**How the biaxial strain in the (0001) plane was adjusted to set the minimum direct gap of YScInN3 (P-3m1)**

The task was to find the biaxial strain in the (0001) plane that brought the minimum direct gap of YScInN3 (P-3m1) to 0.974 eV, within 0.010 eV. Each run was a PBE calculation done in VASP 6.6.1. We restricted ourselves to -0.75, 0, +0.75 and +1.5 %, because no calculations could be carried out at any other setting.

Our first run was at +0.75 %. It gave 1.004 eV. The result was too high. With only one point we could not know which way to go, so a second run at 0 % followed. It gave 0.954 eV. The results for 0 % and +0.75 % lay on either side of the target of 0.974 eV, but each was outside the tolerance. Because 0 % and +0.75 % were adjacent settings, the search stopped here. The nearest result came from 0 %, at 0.954 eV. Interpolating linearly, we found that the target would be met at about +0.30 %.